AlP (zinc blende): adjusting share of Al replaced by Ga to reach a given lattice parameter a

For AlP (zinc blende) I look for the share of Al replaced by Ga that brings the lattice parameter a to 5.4728 Å within 0.0009 Å. The runs are r2SCAN calculations done in VASP. I can only run calculations at the following settings: 0, 25, 50, 75 and 100 %.

Beginning with 50 %, I get 5.4646 Å. That is too low, and one run does not show which way to go, so I make a second run at 100 %. It gives 5.4543 Å.

A straight line through the last two runs reaches the target at about 10 %. The nearest setting available is 0 %, which gives 5.4723 Å. With this value inside the tolerance, the search is complete after three runs.